Goal: a density of 16.6 g/cm³ ± 0.2 g/cm³ among 9 crystals that contain palladium. Candidates are calculated one by one (CHGNet 0.3.0, the chgnet package). Candidates with their known mean atomic mass:

```
candidate  structure  mean atomic mass (u)
AgPd          P4/mmm                 107.1
In3Ni2Pd        Cmmm                  94.7
Au3Pd          P-6m2                 174.3
Pd4SiGe3      P2_1/m                  84.0
Be5Pd          F-43m                  25.2
MnFePd6        Fm-3m                  93.7
Pd2Si          P-62m                  80.3
Li2PdO2         Immm                  30.5
Co2PdSi6       P-3m1                  43.6
```

Earlier results for crystals that contain palladium show that those with a higher mean atomic mass mostly have a higher density. This guides the choice.

First: Pd2Si, giving 9.1 g/cm³. Too low, hence AgPd, with mean atomic mass 107.1 u, which is higher. It gives 10.7 g/cm³. Below the target, so a higher mean atomic mass is needed: Au3Pd, at 174.3 u, gives 16.6 g/cm³. This crystal is therefore the answer, found after three runs.